I looked for the strain along [111] under uniaxial stress that brings the transverse strain of SrSnO3 (cubic perovskite) to -0.302 %, within 0.050 %, using PET-OMat-S+D3(BJ) in UPET. We can only run at -2, -1, +1 and +2 %, which means the closest match among those is the best we can report.

I started at -1 % and got 0.270 %. The value so far is too high. Since a crystal that is stretched in one direction usually shrinks across it, the next setting to try is +2 %, which gave -0.529 %.

Drawing a straight line through the last two results puts the target at roughly +1.1 %. The closest available setting, +1 %, gives -0.269 %. That's within the tolerance, so the search is done.